Selecting crystals of three elements by elastic constant C12

This entry searches 11 crystals of three elements for an elastic constant C12 of 38 GPa within 3 GPa. Each candidate is calculated in turn with PET-OMat-S+D3(BJ) in UPET 0.3.1.

For each candidate, the mean nearest-neighbour distance is known from earlier calculations:

| candidate | structure | mean nearest-neighbour distance (Å) |
|---|---|---|
| CaMg2S3 | P-3m1 | 2.6291 |
| ScIn5N6 | P31m | 2.1390 |
| Ba3Se2S | P-6m2 | 3.2507 |
| TiPbBr6 | R3 | 2.5788 |
| MgPbP2 | I-42d | 2.5465 |
| Ba2PI | R-3m | 3.3068 |
| Zn3HgSe4 | P3m1 | 2.4767 |
| ZrSiC2 | P3m1 | 1.9832 |
| GaIn5P6 | P3m1 | 2.4995 |
| YScN2 | R3m | 2.1378 |
| VSnS4 | P3m1 | 2.4687 |

Within crystals of three elements, earlier data link a larger mean nearest-neighbour distance with a lower elastic constant C12 in most cases. This guides the choice, and the rule is not applied beyond crystals of three elements.

Starting with ScIn5N6, the calculated elastic constant C12 is 103 GPa. This is too high, so a crystal with a larger mean nearest-neighbour distance is next: Ba3Se2S, with 3.2507 Å. It gives 29 GPa. Below target, so a smaller mean nearest-neighbour distance is needed. CaMg2S3, at 2.6291 Å, gives 44 GPa. Search ended without a match. The results so far and the search rule place the wanted crystal at a mean nearest-neighbour distance between 2.6291 Å and 3.2507 Å, but none of the untried candidates falls in that range. The closest result was that of CaMg2S3, at 44 GPa.